The aim is a volume per atom of 16.367 Å³ for ZrAlCu (Imma), with a tolerance of 0.010 Å³. The required strain along [010] under uniaxial stress is located by a series of EAM calculations in LAMMPS. The settings considered here are restricted to -3, -1.5, 0, +1.5 and +3 %.

The first run, at 0 %, yields 16.425 Å³.

It is known that stretching a crystal usually gives it more volume. With the current value too high, the calculation was therefore repeated at -1.5 %, which yielded 16.361 Å³.

With this value, the target of 16.367 Å³ is met within the tolerance, so the search was ended after two runs.

By interpolation between the runs, the target of exactly 16.367 Å³ is placed at about -1.36 %.